At what strain along [0001] under uniaxial stress does the mean nearest-neighbour distance of ZnO (wurtzite) come to 1.967 Å, within a tolerance of 0.001 Å? This is settled by calculations at the PBEsol level in GPAW. Calculations are, however, available only at -1.5, 0, +1.5 and +3 %, so the answer must be drawn from these settings alone.

A first calculation at 0 % produces 1.970 Å.

Because stretching a crystal usually moves its atoms apart, a value that is too high indicates which side of the range to explore. The next run, at -1.5 %, yields 1.967 Å.

With the target met to within the tolerance, nothing further is required.